r2SCAN0 calculations in VASP are run one candidate at a time to find which of 11 crystals of three elements has a band gap of 4.732 eV, within 0.100 eV. rev-vdW-DF2 was used beforehand to relax the crystal structures.

For every candidate, the mean atomic mass is known in advance:

```json
[
  {"candidate": "Co3BrCl5", "structure": "Cm", "mean atomic mass (u)": 48.22},
  {"candidate": "Ge2SeS", "structure": "Pmn2_1", "mean atomic mass (u)": 64.07},
  {"candidate": "GeSn3O4", "structure": "Cm", "mean atomic mass (u)": 61.59},
  {"candidate": "MnPTe3", "structure": "C2/m", "mean atomic mass (u)": 93.74},
  {"candidate": "MnPS3", "structure": "C2/m", "mean atomic mass (u)": 36.42},
  {"candidate": "Ga2NCl", "structure": "P-6m2", "mean atomic mass (u)": 47.23},
  {"candidate": "Pb2SeS", "structure": "Pmn2_1", "mean atomic mass (u)": 131.36},
  {"candidate": "Ni3BrCl5", "structure": "Cm", "mean atomic mass (u)": 48.14},
  {"candidate": "AlBN2", "structure": "Amm2", "mean atomic mass (u)": 16.45},
  {"candidate": "NiSnI6", "structure": "R3", "mean atomic mass (u)": 117.35},
  {"candidate": "NiSnCl6", "structure": "R3", "mean atomic mass (u)": 48.76}
]
```

For crystals of three elements, earlier results indicate that the band gap is mostly smaller where the mean atomic mass is higher, which informs the choice of candidate.

The search begins with Pb2SeS, which gives 1.673 eV.

Too low. Next comes GeSn3O4, whose mean atomic mass is lower at 61.59 u, and it gives 3.113 eV.

Since the result is too low, AlBN2 is chosen for its lower mean atomic mass (16.45 u). It gives 4.701 eV.

Here the result falls within the tolerance, identifying this crystal as the one looked for.